### Lattice parameter c of SrPbBr4 (P4/nmm) as a function of pressure

For SrPbBr4 (P4/nmm), the lattice parameter c is to be brought to 11.38 Å within 0.05 Å by choosing the pressure. Runs use PET-MAD-S 1.6+D3(BJ) in UPET. Runs are possible only at 0, 2, 4 and 8 GPa.

First run at 0 GPa: the result is 11.74 Å. 2 GPa is tried next because the value so far is too high and pressure usually shortens the lattice parameters. The result is 11.38 Å. Target met. 2 GPa gives 11.38 Å, after two runs in all.